Screening crystals of space group P3m1 that contain bromine for a specified volume per atom

The question in this section is which of 9 crystals of space group P3m1 that contain bromine has a volume per atom of 28.5 Å³, to within 0.3 Å³. The volume per atom was calculated one candidate at a time with PBE+D3(BJ) in VASP 6.6.1.

The mean atomic mass of each candidate is already known and is listed in the table below.

```
candidate  mean atomic mass (u)
Zn2AsBr                    71.4
Be2BiBr                    76.7
InAuBr4                   105.2
TiPBr                      52.9
AgAuBr2                   116.2
InCuBr4                    83.0
WAsBr                     112.9
InAgBr4                    90.4
AgAuIBr                   127.9
```

Earlier results for crystals of space group P3m1 that contain bromine show that those with a higher mean atomic mass mostly have a larger volume per atom, and this was used to guide the choice of candidates.

First, InAuBr4 was calculated, and the result is 27.9 Å³. The result falls short of the target, so AgAuBr2 was chosen for its higher mean atomic mass (116.2 u). It gives 26.4 Å³. AgAuBr2 gives a result further from the target, which goes against the rule of thumb and shows that the mean atomic mass is not all that counts. The search continues below. Since the result is too low, I moved to AgAuIBr, whose mean atomic mass is higher at 127.9 u, and this gives 28.4 Å³. As this falls within the tolerance, this crystal is the one sought, and no further crystals were examined.